Finding the share of Zn replaced by Cd that gives Zn2SeS (R3m) a chosen density

We want the share of Zn replaced by Cd that brings the density of Zn2SeS (R3m) to 4.600 g/cm³, to within 0.020 g/cm³. Calculations with PBE in VASP are used to find it. The workflow can run calculations only at 0, 25, 50, 75 and 100 %.

The search begins with a run at 75 %, which gives 4.930 g/cm³. This is above the target, and one run does not show which way to go, so a second run is made at 25 %. It gives 4.724 g/cm³. The result moved toward the target without reaching it, so the next run goes further, to 0 %, and gives 4.592 g/cm³. This meets the target within the tolerance, and the search is complete after three runs.